# Finding the pressure that gives ZrTaGe2 (Pmm2) a chosen mean nearest-neighbour distance

Which pressure gives ZrTaGe2 (Pmm2) a mean nearest-neighbour distance of 2.7586 Å, within 0.0020 Å? To find out, we calculate the mean nearest-neighbour distance with PBEsol in VASP at several settings. Only the settings 0, 2.5, 5 and 10 GPa are open to calculation, and no values in between can be tried.

We begin at 0 GPa and obtain 2.7748 Å. So far the value is too high. Physics gives a clear hint here: pressure usually brings the atoms closer together. Following that hint, we move to 2.5 GPa and obtain 2.7633 Å.

The result has moved towards the target without reaching it, so we go further, to 5 GPa, and find 2.7526 Å. Linear interpolation between 2.5 GPa and 5 GPa suggests the target of 2.7586 Å would be reached at about 3.6 GPa, but that is not one of the available settings. Neither 2.5 GPa nor 5 GPa lands within the tolerance. The closer one is 2.5 GPa, which gives 2.7633 Å.

For reference, every run from the steps above is collected in the following table, in the order in which it was made.

```
pressure (GPa)  mean nearest-neighbour distance (Å)
0                                            2.7748
2.5                                          2.7633
5                                            2.7526
```